### Share of Ta replaced by Y as a control parameter for the lattice parameter a of Ta (bcc)

The aim was to identify the share of Ta replaced by Y at which Ta (bcc) has a lattice parameter a of 3.319 Å, within 0.001 Å. To this end, r2SCAN+SOC calculations were carried out with the unnamed plane-wave code. Only the settings 0, 1.85, 3.12 and 6.25 % could be sampled in the calculations.

The search was started at 0 %, where 3.307 Å was found.

The first run was performed at an end of the range of settings and fell short of the target. The remaining candidates therefore lay on one side only, and the calculation was repeated with 3.12 %, giving 3.319 Å. Agreement within the tolerance was thereby reached after two runs, and the search was ended.